We ask at which strain along [100] under uniaxial stress the transverse strain of Cd2SeS (P-4m2) reaches -0.3 % within 0.1 %, and answer this with PBE calculations in GPAW. We compute this quantity only at -2, -1, +1 and +2 %.

At -1 %, the calculation yields 0.3 %. With the current value too high, we turn to +1 %, because a crystal that is stretched in one direction usually shrinks across it. This run yields -0.3 %. With this value inside the tolerance around the target of -0.3 %, the search concludes.